## Search over pressure for a wanted lattice parameter a of Ni2SbAs (P-6m2)

Using SevenNet with SevenNet-l3i5, the search determines the pressure at which the lattice parameter a of Ni2SbAs (P-6m2) equals 3.78 Å, within a tolerance of 0.01 Å. No runs can be made between the listed settings, which are 0, 2, 4, 6 and 8 GPa.

The search begins at 8 GPa, where the calculation gives 3.73 Å. The latest result is too low. The next setting is taken from the side indicated by the fact that pressure usually shortens the lattice parameters, so the search proceeds to 4 GPa, where the value is 3.76 Å. From the last two points, a linear estimate places the target at roughly 1.3 GPa. The run at 2 GPa, the closest setting on offer, returns 3.78 Å. The value is close enough to the target, and the workflow ends the search at this point.